The biaxial strain in the (001) plane that gives C (diamond) a chosen in-plane stress

This entry records a search for the biaxial strain in the (001) plane at which C (diamond) attains an in-plane stress of 22.68 GPa to within 2.00 GPa, using LDA in Quantum ESPRESSO. For this question the available runs cover -2, -1, +1 and +2 % only.

At +1 %, the starting point, the calculation yields 11.66 GPa.

Given that more stretching needs more tensile stress, a result that is too low calls for a move toward +2 %. The run there gives 22.47 GPa.

With this the result falls inside the tolerance, so no further runs are needed.